### A search for a target mean nearest-neighbour distance of ZnTe (wurtzite) by adjusting the biaxial strain in the (0001) plane

At which biaxial strain in the (0001) plane does the mean nearest-neighbour distance of ZnTe (wurtzite) come to 2.6456 Å, within 0.0006 Å? This is answered with calculations using PBE+D3(BJ) in ABINIT 10.8.3. The choice is limited to -0.5, 0, +0.5 and +1 %, because runs were possible only at these settings.

We start at 0 %, which gives 2.6360 Å. Up to this point the value was too low. It is known that stretching a crystal usually moves its atoms apart, so the search moved to +1 % and obtained 2.6455 Å. This meets the target within the tolerance, which ended the search.